Here we have 12 crystals that contain tellurium. We want one whose density is 5.63 g/cm³, give or take 0.10 g/cm³. The runs use Stillinger-Weber in LAMMPS 22 Jul 2025, one candidate at a time.

For each candidate we already know the mean atomic mass:

| candidate | structure | mean atomic mass (u) |
|---|---|---|
| Zn7Te2Se2S3 | Imm2 | 69.1 |
| Zn3HgTe4 | Cm | 113.4 |
| Hg5Te4S | R3m | 154.5 |
| ZnHg3Te4 | Amm2 | 147.2 |
| Hg6Te5S | P-4m2 | 156.1 |
| Zn4Cd4Te5S3 | P3m1 | 90.3 |
| ZnCd5Te6 | R3 | 116.1 |
| Zn5HgTe6 | Cm | 107.8 |
| Zn5Te2Se3 | R3m | 81.9 |
| Zn3Cd2Te2Se3 | R3m | 91.3 |
| Cd2Hg2TeSeS2 | Amm2 | 112.1 |
| Cd5TeS4 | I-4m2 | 81.8 |

For crystals that contain tellurium, earlier results link mean atomic mass and density. Where the mean atomic mass is higher, the density is mostly higher too. This helps us pick candidates. The search begins with Zn7Te2Se2S3, which gives 4.94 g/cm³. This lies below the target. So we move to a higher mean atomic mass. Zn4Cd4Te5S3 has 90.3 u and gives 5.50 g/cm³. Linear estimate puts the mean atomic mass at about 95.2 u, so Zn3Cd2Te2Se3 (91.3 u) is next. It gives 5.66 g/cm³. So this is the crystal we were looking for.